### Adjusting the pressure to obtain the required mean nearest-neighbour distance in MgAg (CsCl type)

Using VASP 6.6.1 with PBEsol, a series of runs is made to locate the pressure at which the mean nearest-neighbour distance of MgAg (CsCl type) matches 2.791 Å to within 0.007 Å. It should be borne in mind that the workflow permits runs at 0, 5, 10 and 15 GPa alone.

The search begins at 15 GPa, where the value is 2.708 Å. It is known that pressure usually brings the atoms closer together. With the present value too low, the search therefore moves to 10 GPa, which returns 2.743 Å. On a linear estimate from the two most recent runs, the target lies near 3.1 GPa. A run at 5 GPa, the nearest available setting, gives 2.787 Å. This is within tolerance of the target, so the search ends here.